Among 12 crystals of space group P-6m2, one with a Debye temperature of 794.5 K, within 20.0 K, was sought. Candidates were calculated one after another with PBEsol, using VASP. Earlier calculations had given the mean nearest-neighbour distance for each candidate, listed in the table below.

```
candidate   mean nearest-neighbour distance (Å)
NbMo3N4                                    2.16
TaMo2CN2                                   2.18
TiCo6W                                     2.44
BaAlSn                                     3.00
Al3Ag                                      2.80
Ta2AsP                                     2.54
RbPb2AsBr2                                 3.16
TiNb2N3                                    2.18
NbW2CN2                                    2.19
Cu3Ag3Sn2                                  2.77
BaAlPb                                     3.05
CrMoCN                                     2.06
```

The search was guided by a trend seen earlier for crystals of space group P-6m2: where the mean nearest-neighbour distance was larger, the Debye temperature was mostly lower. For the first candidate, Ta2AsP, the result was 421.6 K. The result was too low, so a crystal with a smaller mean nearest-neighbour distance was taken next: CrMoCN, whose mean nearest-neighbour distance is 2.06 Å. It gave 897.1 K. A straight line through the last two results put the target at a mean nearest-neighbour distance of about 2.16 Å. Of the remaining candidates, NbMo3N4 came nearest, at 2.16 Å, and it gave 780.9 K. This was the crystal sought, and the search ended after three runs.